I looked for the share of Ru replaced by Mo at which the volume per atom of RuGe (P2_13) comes to 14.55 Å³, within 0.05 Å³, using r2SCAN in VASP 6.6.1. The setup allows runs at 0, 25, 50, 75 and 100 % and at no other settings.

Run one, at 50 %: 14.81 Å³. That is too high, and one run does not show which way to go, so the second run is at 100 %. It gives 15.37 Å³.

The linear estimate from the last two runs is about 27 %. The closest setting available is 25 %, giving 14.56 Å³. That is within the tolerance of the target, so the search ends here.